This section determines the biaxial strain in the (010) plane that brings the density of ZrTiPb2O6 (Pmm2) to 7.857 g/cm³ within 0.010 g/cm³. The calculations use PBEsol in the unnamed code. We can run the calculation only at 0, +0.75, +1.5 and +2.25 %.

At 0 %, the starting point, the calculation yields 7.938 g/cm³. So far the value is too high. Given that stretching a crystal usually lowers its density, the search turns to +0.75 %, where the calculation yields 7.861 g/cm³. The result is close enough to the target of 7.857 g/cm³, so no further run is needed.